The biaxial strain in the (11-20) plane is sought at which Si4GeSnC4 (P3m1) has a strain normal to the plane of -0.669 % within 0.100 %. Each run is a SevenNet-0 calculation in SevenNet. Runs can be performed at -1.6, -0.8, +0.8 and +1.6 % and at no other setting.

The first run, at -0.8 %, gives 0.672 %. The current value is too high. It is known that a crystal that is stretched in a plane usually gets thinner across it, so the search moves to +0.8 % and obtains -0.664 %. The target -0.669 % is met within the tolerance, which ends the search after two runs.